Which crystal, of 11 crystals that contain silicon, reaches a band gap of 0.954 eV, within 0.100 eV? Candidates are calculated singly with GFN1-xTB in tblite. Known values of the mean nearest-neighbour distance, from earlier calculations:

| candidate | mean nearest-neighbour distance (Å) |
|---|---|
| NbSi4C5 (I-4m2) | 1.94 |
| Si6Ge3Pb2C5 (P3m1) | 2.09 |
| Si5GeN8 (I-4) | 1.78 |
| ZrSi4C5 (R3m) | 1.96 |
| Si2CN4 (Aea2) | 1.51 |
| HfSi5N8 (Pm) | 1.77 |
| SiGe (zinc blende) | 2.47 |
| Si4Ge3Sn (Pm) | 2.44 |
| Si2CN4 (P2_1/m) | 1.59 |
| HfSi2N4 (Imma) | 1.87 |
| Si4SnC3 (Pm) | 1.91 |

In earlier results for crystals that contain silicon, mean nearest-neighbour distance and band gap mostly move in opposite directions. A candidate with a larger mean nearest-neighbour distance is therefore expected to have a smaller band gap.

1. The first candidate is Si2CN4 (P2_1/m), with a band gap of 3.638 eV.
2. The last result is too high. A larger mean nearest-neighbour distance points to Si6Ge3Pb2C5 (2.09 Å), which gives 0.000 eV.
3. A linear estimate from the last two results gives a mean nearest-neighbour distance of about 1.96 Å. The closest remaining candidate is ZrSi4C5, with 1.96 Å. It gives 0.889 eV.

The result lies within the tolerance, so this is the crystal being sought.